This search looked among 10 crystals that contain nickel for one with a band gap of 5.077 eV, within 0.200 eV. Candidates were calculated one after another using HSE03 in VASP 6.6.1. Before these calculations, all structures were relaxed with PBEsol. Each candidate's mean atomic mass was known beforehand, as listed here.

```
candidate,structure,mean atomic mass (u)
NiAs2O6,P-31m,33.8
NiF2,rutile,32.2
K2NiO2,I4/mmm,33.8
VCoNiSi3,R3m,42.1
NiP2O6,P-31m,24.1
HfNiSi,half-Heusler,88.4
LuNiSb,half-Heusler,118.5
TiNi4GeO8,F-43m,34.5
TiNiSi,half-Heusler,44.9
NiSb2O6,P-31m,44.2
```

In earlier results for crystals that contain nickel, those with a higher mean atomic mass mostly had a smaller band gap, and this trend guided the search.

The search started from NiSb2O6, which gave 2.848 eV.

The value fell short of the target, so the search moved to a lower mean atomic mass, taking NiP2O6 (24.1 u). It gave 5.190 eV.

With this, the crystal matching 5.077 eV had been found, after two runs.